# Selecting from crystals that contain gallium on the basis of minimum direct gap

This study searches 13 crystals that contain gallium for a minimum direct gap of 0.66 eV within 0.10 eV. Each candidate is evaluated in turn with rev-vdW-DF2 as implemented in VASP 6.6.1. Earlier calculations provide the mean nearest-neighbour distance for every candidate, as summarised in the following table.

```
candidate  structure  mean nearest-neighbour distance (Å)
GaBN2          P-62m                                1.565
GaSeBr7           Pc                                2.370
Ga2TeSe          R3m                                2.523
GaB5P3N3       P-6m2                                1.752
GaInS2          P3m1                                2.451
GaN             Fmm2                                1.856
GaIn3S4           Cm                                2.468
AlGa2BN4       P-42m                                1.749
GaAlAs2        P-4m2                                2.472
GaIn3Se4          Pm                                2.598
GaAsP2S6        P2_1                                2.142
GaInN2         P-62m                                1.907
MgGa2H8        P-3m1                                1.618
```

The choice of candidates is guided by the observation, from earlier results for crystals that contain gallium, that a larger mean nearest-neighbour distance tends to coincide with a smaller minimum direct gap.

1. The first candidate, GaInN2, gives a minimum direct gap of 0.33 eV.
2. The result is below the target, so GaB5P3N3, with a smaller mean nearest-neighbour distance of 1.752 Å, is calculated next and gives 0.65 eV.

Agreement with 0.66 eV is achieved within the tolerance, identifying this crystal as the one sought.